# Finding the pressure at which FeNi5 (P-3m1) reaches a target lattice parameter c

For FeNi5 (P-3m1), the pressure giving a lattice parameter c of 12.163 Å within 0.010 Å is located with PET-OMat-S calculations in UPET. Computations were restricted to 0, 2, 4, 6 and 8 GPa.

The calculation at 6 GPa comes first and gives 11.999 Å.

The result is too low. It is known that pressure usually shortens the lattice parameters, which points to 2 GPa. The run at 2 GPa gives 12.162 Å. This is within tolerance: 2 GPa gives 12.162 Å, found in two runs.